## Finding the pressure that gives BaSrO2 (P4/mmm) a chosen minimum direct gap

The goal is the pressure at which BaSrO2 (P4/mmm) has a minimum direct gap of 1.79 eV, to within 0.02 eV. Each run uses PBEsol in VASP 6.6.1. The available settings are 0, 3, 6 and 12 GPa. No others can be computed.

The first setting tried is 0 GPa. It yields 2.05 eV. The result is too high, and the first run sat at the edge of the range. So only one direction is left. Running 3 GPa gives 1.92 eV. By a linear estimate, the target lies at about 6.0 GPa. The closest available setting is 6 GPa, and it gives 1.80 eV. This is within the tolerance. The search ends.

The following table gathers the runs above in the order made.

```
pressure (GPa)  minimum direct gap (eV)
0                                  2.05
3                                  1.92
6                                  1.80
```